To find a crystal with a Young's modulus of 77.43 GPa, within 8.00 GPa, among 14 crystals that contain oxygen, the candidates are calculated successively with MACE-MPA-0 in MACE.

Previous calculations supply the following values of the volume per atom for the candidates.

| candidate | volume per atom (Å³) |
|---|---|
| SrAsNO2 (P4/mmm) | 11.900 |
| BaPbSO6 (F-43m) | 16.764 |
| Zr2HfSiO8 (Cmmm) | 11.726 |
| SnSO (Imma) | 19.069 |
| Mg2Zn3O5 (R3m) | 12.333 |
| NbSi2BiO8 (I-4m2) | 12.005 |
| LiAlO2 (P4_12_12) | 10.933 |
| SrHfFe2O6 (R3) | 12.291 |
| Mg2Zn3CdO6 (C2) | 12.980 |
| Sr2ZrTiO6 (Amm2) | 13.586 |
| MgRh4O8 (R3m) | 12.328 |
| SrCaO2 (R-3m) | 15.807 |
| Na2HgSiO4 (C222_1) | 15.103 |
| Ba2ZrHfO6 (P4/mmm) | 15.148 |

The choice is guided by a trend in earlier results for crystals that contain oxygen: those with a larger volume per atom mostly show a lower Young's modulus. The search begins with NbSi2BiO8, whose Young's modulus is calculated to be 165.73 GPa. Being too high, this value points to a crystal with a larger volume per atom. Ba2ZrHfO6, with 15.148 Å³, is calculated next and gives 227.98 GPa. Against the expected tendency, Ba2ZrHfO6 lies further from the target than before. The volume per atom evidently does not determine the outcome on its own, and the search proceeds. To lower the result, the search moves to a larger volume per atom, selecting SnSO (19.069 Å³). The value obtained is 69.85 GPa. With this value, the crystal meets the target of 77.43 GPa and the search is complete after three runs.